### Pressure and the c-axis Drude plasma energy of LaC2 (I4/mmm)

The aim was to find the pressure at which the c-axis Drude plasma energy of LaC2 (I4/mmm) reached 6.647 eV, within 0.020 eV. Each run was a PBEsol calculation in VASP 6.6.1. Only 0, 4, 8 and 12 GPa were available as settings for the runs.

A first run was made at 0 GPa, giving 6.531 eV.

Because the first run had already used an extreme setting and its value was too low, the search could only move in one direction. The next run used 4 GPa, which gave 6.646 eV. That value was close enough to 6.647 eV, and the search stopped there, having taken two runs.